### Screening crystals of space group R-3 that contain sulfur for a chosen volume per atom

The task is to find which of 10 crystals of space group R-3 that contain sulfur has a volume per atom of 23.795 Å³, within 0.300 Å³. The volume per atom is calculated for one candidate at a time, with PBE in VASP.

The candidates and their known mean atomic mass are listed below.

```json
[
  {"candidate": "Ba2TaAsS6", "mean atomic mass (u)": 72},
  {"candidate": "La2ZnNiS6", "mean atomic mass (u)": 59},
  {"candidate": "In2S3", "mean atomic mass (u)": 65},
  {"candidate": "Ba2TaBiS6", "mean atomic mass (u)": 86},
  {"candidate": "Ba2ScTaS6", "mean atomic mass (u)": 69},
  {"candidate": "Ba2TaSbS6", "mean atomic mass (u)": 77},
  {"candidate": "GaInS3", "mean atomic mass (u)": 56},
  {"candidate": "Ba2TaPS6", "mean atomic mass (u)": 68},
  {"candidate": "Mo6PbS8", "mean atomic mass (u)": 69},
  {"candidate": "AlGaS3", "mean atomic mass (u)": 39}
]
```

The choice of candidates is guided by earlier results. For crystals of space group R-3 that contain sulfur, those with a higher mean atomic mass mostly have a larger volume per atom.

A first calculation for Ba2TaBiS6 yields a volume per atom of 26.718 Å³.

Too high a value calls for a lower mean atomic mass. The next candidate is Ba2TaAsS6, at 72 u. The result is 24.231 Å³.

The value is above the target. The next candidate should have a lower mean atomic mass. Ba2ScTaS6 has 69 u, and it gives 24.300 Å³.

Ba2ScTaS6 does not follow the rule of thumb. Its result lies further from the target. Clearly the mean atomic mass is not the whole story, and the search continues. With the value too high, a lower mean atomic mass is sought, and In2S3 (65 u) is selected. It returns 23.863 Å³.

This value is close enough to the target. No further crystal is checked.